For Si7Ge8Sn (Cm), the biaxial strain in the (100) plane is sought at which the in-plane stress equals −4.2 GPa, with a tolerance of 0.4 GPa. The values are obtained from calculations with MACE-MPA-0 in MACE 0.3.16. Calculations can be performed only at the following settings: -2.4, -1.2, +1.2 and +2.4 %.

A first calculation is carried out at −1.2 % and returns −1.9 GPa. The result so far is too high. The relation that more stretching needs more tensile stress determines the side on which the search continues, and the calculation at −2.4 % yields −4.0 GPa. The target is thereby reached within the tolerance, and the search closes after two runs.